## Screening crystals of space group P6/mmm for density

This entry seeks, among 14 crystals of space group P6/mmm, one with a density of 5.457 g/cm³, within 0.200 g/cm³. The density is calculated for one candidate at a time with PBE in VASP. For every candidate the mean atomic mass is already available:

```
candidate  mean atomic mass (u)
CaNb2O5                    38.2
NbAl2B3                    29.9
WB3C2                      40.0
Ca2SiC6                    20.0
W3Sn2P                    136.7
Ta2PbO3                   102.8
CsSc2                      74.3
YMo6                       94.9
BiSb2O2                    96.9
CuRu4                      93.6
ZrGa2Se2                   77.7
Li2SiN3                    14.0
Cd2S                       85.6
BeSe2                      55.7
```

Earlier results for crystals of space group P6/mmm show that those with a higher mean atomic mass mostly have a higher density. This guides the choice among the candidates. A first calculation, for YMo6, yields 7.657 g/cm³. Since the result exceeds the target, CsSc2 follows, its mean atomic mass being lower at 74.3 u. The result is 3.507 g/cm³. Linear estimate: a mean atomic mass near 84.0 u. The closest remaining candidate is Cd2S, at 85.6 u, with a result of 5.997 g/cm³. A straight line through the last two results puts the target at a mean atomic mass of about 83.1 u. Of the remaining candidates, ZrGa2Se2 comes nearest (77.7 u) and gives 5.558 g/cm³. This is the crystal the search was looking for, found after four runs.